## Which pressure gives the wanted volume per atom for TaPbSe2 (P-6m2)

At which pressure does the volume per atom of TaPbSe2 (P-6m2) equal 24.79 Å³, within 0.08 Å³? Calculations with PET-MAD-S 1.6 in UPET 0.3.1 settle it. Settings are fixed in advance. They are 0, 1, 2, 3 and 4 GPa, and runs are possible at these only.

The opening run uses 1 GPa. It yields 24.38 Å³. So far the result is too low. Since pressure lowers the volume per atom, the search moves to 0 GPa. That run gives 24.81 Å³. This is within the tolerance. The search ends. Exactly 24.79 Å³ would lie at about 0.05 GPa. This follows from interpolation between the runs.